### Selection among crystals of space group P6_3mc that contain iodine by band gap

The target is a band gap of 1.46 eV, within 0.10 eV. The candidates are 10 crystals of space group P6_3mc that contain iodine. One candidate at a time is calculated with PBE+D3(BJ) in VASP 6.6.1. The following table shows the mean nearest-neighbour distance for each candidate. The values come from earlier calculations.

<table>
<tr><th>candidate</th><th>mean nearest-neighbour distance (Å)</th></tr>
<tr><td>BiTeI</td><td>3.1190</td></tr>
<tr><td>CaI2</td><td>3.1219</td></tr>
<tr><td>CdI2</td><td>3.0004</td></tr>
<tr><td>MoPI</td><td>2.5479</td></tr>
<tr><td>In2SbI</td><td>2.9299</td></tr>
<tr><td>PbI2</td><td>3.2397</td></tr>
<tr><td>Hg3AsSe4I</td><td>2.5975</td></tr>
<tr><td>AgI</td><td>2.8757</td></tr>
<tr><td>MgI2</td><td>2.9108</td></tr>
<tr><td>WPI</td><td>2.5543</td></tr>
</table>

This search draws on earlier results for crystals of space group P6_3mc that contain iodine. In those, the band gap was mostly larger when the mean nearest-neighbour distance was larger. The next candidate is chosen accordingly.

The calculation for CaI2 comes first. Its band gap is 3.41 eV. This is above the target. The next candidate should have a smaller mean nearest-neighbour distance. The choice is Hg3AsSe4I (2.5975 Å), which gives 1.15 eV. The result falls short. Next comes AgI, with a larger mean nearest-neighbour distance of 2.8757 Å. The calculation gives 1.45 eV. The crystal matches the target within the tolerance. No further candidates are needed.